# The effective electron mass across crystals that contain nitrogen and a match to the target

I went looking among 14 crystals that contain nitrogen for one with an effective electron mass of 0.18 mₑ (tolerance 0.03 mₑ), running VASP with AM05 on one candidate after another. The crystal structures I started from were relaxed with PBEsol.

Earlier calculations give the minimum direct gap for each candidate, as follows:

<table>
<tr><th>candidate</th><th>structure</th><th>minimum direct gap (eV)</th></tr>
<tr><td>Si5GeN8</td><td>R-3m</td><td>2.37</td></tr>
<tr><td>Si3Ge3N8</td><td>R3</td><td>3.18</td></tr>
<tr><td>ScAl2GaN4</td><td>P3m1</td><td>2.97</td></tr>
<tr><td>B3PN2</td><td>I-4m2</td><td>1.46</td></tr>
<tr><td>MgZnSi2N4</td><td>Pc</td><td>4.10</td></tr>
<tr><td>AlIn2BN4</td><td>Cm</td><td>0.77</td></tr>
<tr><td>Al2GaBN4</td><td>P3m1</td><td>3.30</td></tr>
<tr><td>Si5GeN8</td><td>Pm</td><td>4.13</td></tr>
<tr><td>AlGa2BN4</td><td>Cm</td><td>2.85</td></tr>
<tr><td>HfSi5N8</td><td>I-4</td><td>3.45</td></tr>
<tr><td>Si3Ge3N8</td><td>P-6</td><td>3.15</td></tr>
<tr><td>Si5GeN8</td><td>Cc</td><td>4.22</td></tr>
<tr><td>HgN2</td><td>C2/m</td><td>1.05</td></tr>
<tr><td>Ge3N2O3</td><td>Cmc2_1</td><td>1.47</td></tr>
</table>

From what we already know about crystals that contain nitrogen, a larger effective electron mass usually comes with a larger minimum direct gap. That guided the next pick.

For Si5GeN8 (Pm), my first calculation, I got 0.49 mₑ. That was too high. I tried Si5GeN8 (R-3m) next, with a minimum direct gap of 2.37 eV, which is smaller, and found 0.33 mₑ. Too high. Next I took B3PN2, whose minimum direct gap is smaller (1.46 eV), and got 0.41 mₑ. This didn't follow the rule: B3PN2 took me further from the target. Evidently minimum direct gap doesn't decide everything, so I continued. Since the result is above the target, we pick AlIn2BN4, with a smaller minimum direct gap of 0.77 eV. Result: 0.17 mₑ. So this is the crystal I was looking for, and I stopped after four runs.